The question is at which biaxial strain in the (001) plane the density of Cs2PbCl6 (Fm-3m) reaches 4.14 g/cm³, within 0.01 g/cm³. I answered it with PBEsol calculations in Quantum ESPRESSO. We can only run at -2.4, -1.2, 0, +1.2 and +2.4 %, which means the closest match among those is the best we can report.

Starting at 0 %, the result is 4.03 g/cm³. As the value is too low and stretching a crystal usually lowers its density, the search shifts to -2.4 %. That run gave 4.13 g/cm³. That sits within the tolerance of the target, so no further runs are needed. Total: two runs.